This search goes through 8 crystals that contain yttrium, calculating one volume per atom at a time with PET-OMat-S in UPET 0.3.1, until one comes within 0.400 Å³ of 26.829 Å³.

Before the search begins, the mean atomic mass is known for every candidate. The table lists these values.

| candidate | structure | mean atomic mass (u) |
|---|---|---|
| YAlGaN3 | Cc | 37.94 |
| YScInN3 | P3m1 | 48.45 |
| NdYO3 | P3m1 | 56.23 |
| KYO2 | R-3m | 40.00 |
| YGa3N4 | Pmmm | 44.26 |
| Y2Sc5InN8 | C222 | 39.34 |
| YMgAuPb | F-43m | 129.35 |
| YHf | C2/m | 133.70 |

For crystals that contain yttrium, a higher mean atomic mass has mostly gone together with a larger volume per atom in earlier results, and this helps us decide which candidate to try.

A first calculation for YMgAuPb gives 23.660 Å³. That is too low. Moving to a higher mean atomic mass, we take YHf, whose mean atomic mass is 133.70 u. Its result is 26.661 Å³. This result meets the tolerance, so this crystal is the one we wanted.